Search among crystals of space group C2/m for a prescribed maximum zone-centre phonon frequency without LO shift

The search covers 11 crystals of space group C2/m, with the aim of finding a maximum zone-centre phonon frequency without LO shift of 690.80 cm⁻¹ (tolerance 20.00 cm⁻¹). Candidates were calculated one after another with SevenNet-l3i5 in SevenNet 0.13.0. The table below lists the volume per atom of each candidate as known from earlier calculations.

```
candidate   volume per atom (Å³)
NiCuAg2Sn4                21.301
Sn5SeS4                   25.486
Ti2TaNb2N5                10.406
Ti2Cr2C3                  10.480
Li2Al3AgO6                 9.505
Rb6Br5Cl                  36.301
HfTi4N5                   10.056
ZnAl4SnO8                 10.889
Fe2WB3                     8.933
Sc2CoRuO6                 11.587
Ta2Nb3C5                  11.362
```

Within crystals of space group C2/m, earlier results link a larger volume per atom to a lower maximum zone-centre phonon frequency without LO shift in most cases. The candidates were chosen on this basis. First, Rb6Br5Cl was calculated. The result is 101.17 cm⁻¹. To raise the result, a candidate with a smaller volume per atom was selected: Sc2CoRuO6, with 11.587 Å³. It gives 594.89 cm⁻¹. Too low. Moving to a smaller volume per atom, the next candidate is Fe2WB3 (8.933 Å³), which yields 723.40 cm⁻¹. From a straight line through the previous two results, the target corresponds to a volume per atom of about 9.606 Å³. Li2Al3AgO6, at 9.505 Å³, is nearest among those left. Its result is 679.15 cm⁻¹. This crystal is the one sought, and the search ends after four runs.